The aim is to find, among 10 crystals of the NiAs type, one with a volume per atom of 23.6 Å³, within 0.8 Å³. Candidates are calculated one after another with r2SCAN in VASP 6.6.1.

The mean atomic mass of every candidate is known beforehand:

| candidate | mean atomic mass (u) |
|---|---|
| GaP | 50.35 |
| CrSb | 86.88 |
| CdSe | 95.69 |
| LaI | 132.91 |
| HfTe | 153.05 |
| TaS | 106.50 |
| TiS | 39.96 |
| MoN | 54.98 |
| BaPt | 166.21 |
| NiB | 34.75 |

Previous results for crystals of the NiAs type suggest a link: a higher mean atomic mass mostly comes with a larger volume per atom. The choice of candidates follows this.

The first calculation, for CrSb, gives 21.1 Å³.

Too low. The search moves to a higher mean atomic mass and takes CdSe (95.69 u). Its result is 23.3 Å³.

That settles it: this is the crystal that was looked for.